Which of 11 films with (100) faces that contain phosphorus has an ionisation energy of 4.334 eV, within 0.050 eV? This is found by calculations with PBEsol in VASP, one candidate at a time. Earlier calculations give the following values of band gap for the candidates.

| candidate | crystal structure | film | band gap (eV) |
|---|---|---|---|
| AlGa2P3(100) | Imm2 | 3.9 Å | 1.891 |
| Al2In3P5(100) | I-4m2 | 8.1 Å | 1.145 |
| In2BAsP2(100) | I-4m2 | 3.8 Å | 0.257 |
| Al3Ga2As4P(100) | I-4m2 | 8.0 Å | 0.981 |
| In5As4P(100) | I-4 | 14.3 Å | 0.719 |
| Al4InAs2P3(100) | Imm2 | 4.0 Å | 1.756 |
| In5P3N2(100) | Imm2 | 7.8 Å | 0.859 |
| In5Bi2P3(100) | I-4m2 | 4.4 Å | 0.636 |
| Ga3AsP2(100) | I-4m2 | 3.9 Å | 1.686 |
| Al5As4P(100) | I-4m2 | 8.0 Å | 1.056 |
| Al5Sb2P3(100) | I-4m2 | 4.1 Å | 1.132 |

Earlier results for films with (100) faces that contain phosphorus show that those with a larger band gap mostly have a higher ionisation energy. This is used to guide the choice. For Al3Ga2As4P(100), taken first, an ionisation energy of 5.250 eV is found. Too high a value is found. Next comes In5Bi2P3(100), whose band gap is smaller, at 0.636 eV. The result is 4.361 eV. The target of 4.334 eV is met by this crystal. The search stops here.